At what biaxial strain in the (10-10) plane does Nb2AlC (P6_3/mmc) arrive at a volume per atom of 13.88 Å³, give or take 0.05 Å³? The search below answers this with PBEsol calculations in the unnamed code. Runs are available at -4.5, -3, -1.5 and 0 % and at no other settings.

To begin with, a run at 0 % gives 14.31 Å³. So far the result is too high. Physics offers a guide here: stretching a crystal usually gives it more volume. Following that hint, the next run uses -1.5 % and yields 14.03 Å³.

On a linear estimate, the target lies at about -2.3 %. The nearest setting that can be used is -3 %, and it gives 13.77 Å³. No available setting delivers the target of 13.88 Å³ within the tolerance. It lies between the results of the neighbouring settings -3 % and -1.5 %, of which -3 % is closer at 13.77 Å³. Drawing a straight line between those two results suggests the target would be met at around -2.4 %.

Gathered in one place, the runs look like this, listed from first to last.

| strain (%) | volume per atom (Å³) |
|---|---|
| 0 | 14.31 |
| -1.5 | 14.03 |
| -3 | 13.77 |